This part concerns Fe3Co2Ni (P-3m1). Using PBEsol calculations in GPAW, I search for the biaxial strain in the (0001) plane at which its maximum atomic spin moment is 2.72 μB, give or take 0.01 μB. My runs are restricted to 0, +0.75, +1.5 and +2.25 %.

At 0 % I get 2.66 μB. First run: extreme setting, value too low. Remaining settings lie on one side. Run at +1.5 % gives 2.72 μB. This is within the tolerance, so I stopped the search after two runs.